Which of 12 crystals of three elements has a density of 8.7 g/cm³, to within 0.2 g/cm³? To find out, the density is calculated for one candidate at a time with LDA in CP2K.

For every candidate, the mean atomic mass is known in advance:

```
candidate  structure  mean atomic mass (u)
CdCoB2          Amm2                    48
CoNi3Sn8      P4/mmm                    99
Al4CoNi         R-3m                    38
Al5CoCu           Cm                    37
Na4CuO3           Cc                    25
ZnSnO2        P4/nmm                    54
KInSe2        I4/mcm                    78
LaVO4       I4_1/amd                    42
GeSn5C6         P31m                    62
CuAgSn          P3m1                    97
NaAlSi        P4/nmm                    26
CuSbF4          R-3m                    44
```

Earlier results for crystals of three elements show that those with a higher mean atomic mass mostly have a higher density as well, which helps to guide the choice. First up is CdCoB2: its density comes out at 7.6 g/cm³. Since the value is below the target, a crystal with a higher mean atomic mass comes next. GeSn5C6, whose mean atomic mass is 62 u, yields 7.0 g/cm³. The result for GeSn5C6 moved away from the target, against the rule of thumb, so the mean atomic mass is not all that counts. The search goes on. To bring the value up, the next choice has a higher mean atomic mass: KInSe2, at 78 u, giving 4.9 g/cm³. Contrary to the rule of thumb, KInSe2 takes us further from the target, a reminder that the mean atomic mass is not the whole story. We carry on. To bring the value up, the next choice has a higher mean atomic mass: CoNi3Sn8, at 99 u, giving 8.6 g/cm³. That settles it: this is the crystal that meets the target of 8.7 g/cm³.